Finding the strain along [100] under uniaxial stress that gives MgZnO2 (Pmc2_1) a target transverse strain

The task is to find the strain along [100] under uniaxial stress at which MgZnO2 (Pmc2_1) has a transverse strain of -0.6 %, within 0.1 %. Calculations with PET-MAD-S 1.6 in UPET 0.3.1 provide the answer. You can run the calculation only at -1.6, -0.8, +0.8 and +1.6 %.

At -0.8 %, the first calculation yields 0.3 %. The current value is too high. From physics we know that a crystal that is stretched in one direction usually shrinks across it, so +1.6 % is the sensible next choice. It yields -0.6 %. That meets the target within the tolerance. The search ends here, after two runs.